### How to find the biaxial strain in the (0001) plane that gives NaS (P6_3/mmc) a wanted minimum direct gap

Using PBE+D3(BJ) in GPAW, we calculate the minimum direct gap of NaS (P6_3/mmc) at several settings of the biaxial strain in the (0001) plane, looking for the one that gives 1.390 eV within 0.006 eV. Runs are available at 0, +1, +2 and +3 % and at no other settings.

To begin, we try 0 %. The result is 1.260 eV.

The value from the first run, made at the end of the range, is too low. The remaining settings all lie on one side, so +1 % comes next. It yields 1.307 eV.

A linear estimate from the last two runs points to about +2.8 %. The nearest setting available is +3 %, and there the result is 1.388 eV.

We are now close enough to the target of 1.390 eV, and the search is complete after three runs.